For Ge3Sn (P-6m2), the biaxial strain in the (0001) plane is varied until the in-plane stress is within 0.200 GPa of -2.139 GPa. All runs use GFN1-xTB in tblite 0.8.0. Runs exist for -2, -1, +1 and +2 % only. Other settings are not covered.

Run 1: -1 %, result -1.076 GPa. The current value is too high. Since more stretching needs more tensile stress, the next setting is -2 %, which gives -2.118 GPa. This is within the tolerance, and the search ends.